### Crystals of three elements: picking one by its transverse speed of sound

Among 15 crystals of three elements, we want the one that reaches a transverse speed of sound of 3.750 km/s, within 0.080 km/s. We compute the transverse speed of sound with PET-OMat-S in UPET 0.3.1, one crystal after another. Earlier calculations tell us the mean nearest-neighbour distance of all the candidates. Let us write them down.

```
candidate  structure  mean nearest-neighbour distance (Å)
InBSb2         P-4m2                                 2.50
Sr2Pd3Pt        R-3m                                 2.95
HfTiTe2        P-62m                                 2.85
Pb2SeS        P4/mmm                                 3.06
Al2Cu2Ag        R-3m                                 2.61
MgTiSe3          R-3                                 2.55
Ta2PtO6     P4_2/mnm                                 2.03
ZnSiN2          R-3m                                 2.00
InBAs2         P-4m2                                 2.30
CoNi3Pt4        P4mm                                 2.59
W3Si4Ge2        Fmm2                                 2.62
AlGa4As5          Cm                                 2.49
CdSnAs2         R-3m                                 2.86
CrCoO3           R3c                                 1.94
Hf2PN           R-3m                                 2.38
```

Here the mean nearest-neighbour distance helps us. For crystals of three elements, earlier results show that a larger mean nearest-neighbour distance mostly means a lower transverse speed of sound, so we pick candidates accordingly.

We start with CdSnAs2, and its transverse speed of sound comes out at 1.735 km/s. The result is below the target, so we go for a smaller mean nearest-neighbour distance. With ZnSiN2, at 2.00 Å, we get 3.688 km/s. That is the one we want, so we stop the search after two runs.